## A target density among crystals that contain indium

Which of 13 crystals that contain indium has a density of 4.44 g/cm³, within 0.20 g/cm³? The density is calculated with MACE-MPA-0 in MACE, one candidate at a time.

For each candidate, the mean atomic mass is already available:

```
candidate	structure	mean atomic mass (u)
In2CdGeBi4	I-42m	156
In2CdSe4	I-42m	94
InCuIr4O8	F-43m	77
In3AgSe2N2	P-4m2	80
Al3In2As5	C2	69
GaIn2N3	P3m1	57
Cr4InAgSe8	F-43m	76
ScInS2	R3m	56
AlGaIn2Sb4	R3m	102
Y2Sc4AlInN8	P-1	38
Al2In4P3N3	P3m1	54
In2Ni3Au	I4mm	100
AlGa6InAs8	Pm	72
```

For crystals that contain indium, earlier results show that the density is mostly higher where the mean atomic mass is higher. This helps in choosing which candidate to try. AlGa6InAs8 is calculated first. The result is 4.94 g/cm³. Too high. The search moves to a lower mean atomic mass and takes Al3In2As5 (69 u). Its result is 4.44 g/cm³. This is the crystal the search was aiming for.